The question here is at which biaxial strain in the (0001) plane the minimum direct gap of GaBAsP (R3m) comes within 0.02 eV of 0.92 eV. I answered it with PBEsol calculations in Quantum ESPRESSO. Calculations are possible at -1.2, 0, +1.2 and +2.4 % only, and at no other setting.

The first run, at 0 %, gives 1.19 eV. The value is too high. With a single run the direction is not yet clear, so I tried -1.2 % next, which gives 1.32 eV. Taking the last two runs and joining them by a straight line gives about +2.5 % for the target. Running +2.4 %, the closest available, gives 0.92 eV. With this result the search is finished, after three runs in total.